## Finding a crystal with a target surface energy among films with (010) faces that contain bismuth

Which of the 12 films with (010) faces that contain bismuth has a surface energy within 0.020 J/m² of 0.358 J/m²? I calculated the candidates in turn with PBEsol, using the unnamed code. For each candidate, the mean nearest-neighbour distance from earlier calculations is as follows.

| candidate | crystal structure | film | mean nearest-neighbour distance (Å) |
|---|---|---|---|
| Sr2ZnBiP(010) | P2_1/m | 4.5 Å | 2.5426 |
| In2Ag3BiO6(010) | C2/m | 15.3 Å | 2.0864 |
| Ni3Sn3Bi(010) | Cm | 10.2 Å | 2.5633 |
| InBi(010) | Immm | 18.6 Å | 3.0499 |
| Bi2Se3(010) | Pnma | 4.1 Å | 2.6854 |
| InBiS2(010) | P2_1/m | 11.1 Å | 2.5753 |
| BiSb3Te5Se(010) | Cm | 4.3 Å | 2.7341 |
| In3BiS6(010) | P2_1/m | 3.9 Å | 2.4545 |
| K2BiSbTe4(010) | C2/m | 8.9 Å | 3.0167 |
| Bi2Sb2Te5S(010) | Cm | 4.3 Å | 2.7058 |
| Ga4CdBi4S(010) | R3m | 6.6 Å | 2.6222 |
| Ge2BiSbTe5(010) | Cm | 12.1 Å | 2.8041 |

The choice of the next candidate is guided by earlier results for films with (010) faces that contain bismuth, in which a larger mean nearest-neighbour distance mostly coincided with a lower surface energy.

1. Starting with Ni3Sn3Bi(010), the result is 1.085 J/m².
2. The value is too high. Moving to a larger mean nearest-neighbour distance, the next candidate was InBi(010), with 3.0499 Å, and it gave 0.362 J/m².

This is the crystal in question, and the search ends after two runs.